I looked for a surface energy of 1.5 J/m², within 0.1 J/m², among 13 films that contain indium. Each candidate was calculated in turn, using PET-OMAD-S in UPET. These are the mean nearest-neighbour distances from earlier calculations, one per candidate.

| candidate | crystal structure | film | mean nearest-neighbour distance (Å) |
|---|---|---|---|
| InBi(001) | P4/nmm | 4.9 Å | 3.05 |
| AlInP2(11-20) | R3m | 8.1 Å | 2.39 |
| InAlN2(11-20) | R3m | 8.3 Å | 1.92 |
| Al2In3As4N(010) | R3m | 6.0 Å | 2.39 |
| Sc3In2N5(100) | C2/m | 13.8 Å | 2.18 |
| InCuAg2(100) | I-4m2 | 6.1 Å | 2.75 |
| In5Sb3As2(100) | I-4m2 | 4.6 Å | 2.69 |
| Al2GaInSbAs3(010) | Cm | 10.4 Å | 2.49 |
| AlGa2InAs4(11-20) | R3m | 6.2 Å | 2.47 |
| NaIn(001) | Fd-3m | 3.7 Å | 3.08 |
| GaInSbAs(010) | Pmm2 | 11.0 Å | 2.60 |
| Ga2InBiSb2(11-20) | P3m1 | 8.9 Å | 2.69 |
| GaIn4SbAs4(11-20) | R3m | 4.3 Å | 2.57 |

I chose by mean nearest-neighbour distance. In earlier results for films that contain indium, crystals with a larger mean nearest-neighbour distance mostly have a lower surface energy. I started with InCuAg2(100), which gave 1.1 J/m². Too low. Next was GaIn4SbAs4(11-20), with a smaller mean nearest-neighbour distance of 2.57 Å. The result was 0.5 J/m². With GaIn4SbAs4(11-20) the result moved the wrong way. So mean nearest-neighbour distance isn't the only factor. I continued from there. As the result is too low, the search moves to a smaller mean nearest-neighbour distance and takes InAlN2(11-20) (1.92 Å), which comes out at 1.5 J/m². This one fits, so I stopped here.